Among 10 films with (001) faces, one is sought whose ionisation energy lies within 0.100 eV of 4.615 eV. Each candidate is calculated in turn with SCAN in VASP. Before these calculations, all structures were relaxed with PBEsol. The band gap of each candidate is known from earlier calculations and is listed below.

\begin{tabular}{lrrr}
\hline
candidate & crystal structure & film & band gap (eV) \\
\hline
PbTe(001) & rock salt & 16.1 Å & 0.9 \\
LiBr(001) & rock salt & 13.5 Å & 5.8 \\
TaAlO4(001) & – & 10 Å, O at the surface & 3.4 \\
TaAlSeO3(001) & – & 10 Å, Se at the surface & 1.4 \\
LuVO4(001) & I4\_1/a & 11.0 Å & 2.9 \\
YNbO4(001) & P2/c & 7.9 Å & 4.0 \\
RbBr(001) & rock salt & 17.0 Å & 4.9 \\
NaCl(001) & rock salt & 5.6 Å & 5.9 \\
TiO2(001) & Pnma & 4.5 Å & 2.5 \\
YN(001) & – & 15 Å, Y at the surface & 0.5 \\
\hline
\end{tabular}

Within films with (001) faces, the band gap and the ionisation energy have so far tended to rise together, those with a larger band gap mostly having a higher ionisation energy. This informs the selection. The first candidate is LiBr(001), and its ionisation energy comes out at 6.909 eV. Above target. Next: TiO2(001), smaller band gap (2.5 eV). Result: 6.686 eV. This is too high, so a crystal with a smaller band gap is taken next: YN(001), with 0.5 eV. It gives 3.358 eV. A straight line through the last two results puts the target at a band gap of about 1.3 eV. Of the remaining candidates, TaAlSeO3(001) (1.4 eV) comes nearest, and it gives 6.319 eV. Estimate (straight line through the last two results): band gap about 0.9 eV. Nearest remaining: PbTe(001) (0.9 eV). Result: 4.617 eV. This crystal is therefore the one sought, and no further candidates are examined.